This search uses r2SCAN in the unnamed code to calculate the longitudinal speed of sound of 10 crystals of three elements, one at a time, until one comes to 4.285 km/s within 0.080 km/s.

From previous calculations, the volume per atom of every candidate is known. The table lists them.

| candidate | volume per atom (Å³) |
|---|---|
| NbCu2Ir (P4/mmm) | 14.0 |
| In2SbP (R-3m) | 24.4 |
| Si2GeSn (P31m) | 24.1 |
| TiCo2Sn (Heusler) | 13.9 |
| CdHg3Te4 (P-43m) | 35.5 |
| Y2InCu (P4/mmm) | 24.1 |
| InCu2Sb (P-6m2) | 18.7 |
| TaNb3N4 (P-6m2) | 10.6 |
| RuWGe2 (Heusler) | 14.4 |
| Li2PtO2 (Immm) | 10.4 |

In earlier results for crystals of three elements, a lower longitudinal speed of sound mostly came with a larger volume per atom, so the volume per atom serves as a guide.

The first candidate is TiCo2Sn, with a longitudinal speed of sound of 5.878 km/s. Too high, so the next pick has a larger volume per atom. That is Y2InCu, at 24.1 Å³, and it comes out at 4.319 km/s. This crystal fits the target, and the search ends here.